Using r2SCAN in VASP, we look for the biaxial strain in the (0001) plane that brings the density of Si7Ge (R-3m) to 2.50 g/cm³, within 0.01 g/cm³. What we have to work with is a fixed set of settings, namely 0, +0.8, +1.6 and +2.4 %.

Beginning at 0 %, the result is 2.59 g/cm³. The value so far is too high, and since stretching a crystal usually lowers its density, the next setting to try is +0.8 %, which gives 2.56 g/cm³. The linear estimate from the last two runs is about +2.40 %. We take +2.4 %, as close as we can get, which gives 2.50 g/cm³. That is close enough, and with three runs made the search is finished.